**Searching crystals of space group R-3m that contain oxygen for a target volume per atom**

Calculations with PET-OMAD-S in UPET, performed for one candidate at a time, were used to find which of 13 crystals of space group R-3m that contain oxygen has a volume per atom of 8.804 Å³, within 0.300 Å³.

Each candidate's mean atomic mass, known in advance, appears in the table below.

```json
[
  {"candidate": "Co4CuPt3O8", "mean atomic mass (u)": 63},
  {"candidate": "NaRhO2", "mean atomic mass (u)": 39},
  {"candidate": "LuAgO2", "mean atomic mass (u)": 79},
  {"candidate": "LiTiO2", "mean atomic mass (u)": 22},
  {"candidate": "InWO2", "mean atomic mass (u)": 83},
  {"candidate": "BaSrTi2O6", "mean atomic mass (u)": 42},
  {"candidate": "MgZnO2", "mean atomic mass (u)": 30},
  {"candidate": "LiMoO2", "mean atomic mass (u)": 34},
  {"candidate": "NaScO2", "mean atomic mass (u)": 25},
  {"candidate": "ZrHfO4", "mean atomic mass (u)": 56},
  {"candidate": "SrHgO2", "mean atomic mass (u)": 80},
  {"candidate": "NbInO2", "mean atomic mass (u)": 60},
  {"candidate": "InCu3O2", "mean atomic mass (u)": 56}
]
```

Guided by earlier results for crystals of space group R-3m that contain oxygen, candidates were chosen on the basis that a higher mean atomic mass mostly goes with a larger volume per atom among them.

The first candidate, SrHgO2, gives a volume per atom of 19.837 Å³. Being too high, the value calls for a lower mean atomic mass. For LiTiO2, with 22 u, the result is 8.867 Å³. Since its value matches the target of 8.804 Å³ within the tolerance, this crystal is the one that was looked for.